At which thickness of a film with (001) faces does the density of states near the Fermi level of TiNbN2 (I4_1/amd) come to 0.629 states/eV per atom, within 0.007 states/eV per atom? We answered this with PBEsol calculations in VASP 6.6.1. Only 4.3, 6.4, 8.6 and 10.7 Å are available as settings for the runs.

The first run, at 6.4 Å, gives 0.551 states/eV per atom. This is too low. To find the direction, we made a second run at 10.7 Å, which gives 0.491 states/eV per atom. The step was in the wrong direction. A run at 4.3 Å, on the other side, gives 0.633 states/eV per atom. This is within the tolerance, and the search ends.